# Pressure as a means to set the lattice parameter a of MoTeO6 (P4/mbm)

We determine, with PBEsol in GPAW, the pressure at which MoTeO6 (P4/mbm) attains a lattice parameter a of 4.99 Å to within 0.01 Å. The accessible settings are restricted to 0, 5, 10, 15 and 20 GPa.

The first run, at 0 GPa, gives 5.21 Å. The current value is too high, and pressure usually shortens the lattice parameters. The search therefore moves to 10 GPa, with 5.08 Å. The last two results, joined by a straight line, meet the target near 16.9 GPa. At 15 GPa, the closest available setting, the value is 5.03 Å. From a straight line through the last two points, the target lies near 19.0 GPa. The run at 20 GPa, closest to it, yields 4.99 Å. This is within tolerance, and the search ends.